So for GaInSe2 (P6_3mc), we're looking for the biaxial strain in the (0001) plane where the minimum direct gap comes out at 1.31 eV, within 0.02 eV. The runs are HSE06@PBE, done in GPAW 26.7.0. The geometries here were relaxed with PBE+D3(BJ) first. These calculations used them as they were. The choices are -1.5, -1, -0.5 and 0 %. Those are the only settings we can run.

The first run is at 0 %, and it gives 1.09 eV. Too low at the extreme setting. So we can drop that end and look only the other way. -0.5 % is next. The result is 1.20 eV.

Put a straight line through those two points. The target sits at roughly -1.00 %. We run -1 %, the nearest setting, and get 1.31 eV. That is within the tolerance. We stop here.